For MgZn2Cd2S5 (R3m), we search for the pressure that gives a band gap of 1.54 eV, with a tolerance of 0.02 eV. The calculations use PBE in VASP 6.6.1. Runs can only be done at the following settings: 0, 2, 4 and 6 GPa.

Starting at 0 GPa, we obtain 1.51 eV. The first run, at the outermost setting, gave a value that is too low. With that, the search can only move in one direction. Next comes 2 GPa, with a result of 1.59 eV. The search ends without a match. The results for 0 GPa and 2 GPa, which sit next to each other, bracket the target of 1.54 eV, yet both miss it by more than the tolerance. 0 GPa is closer, at 1.51 eV, and a linear estimate puts the target at about 0.8 GPa.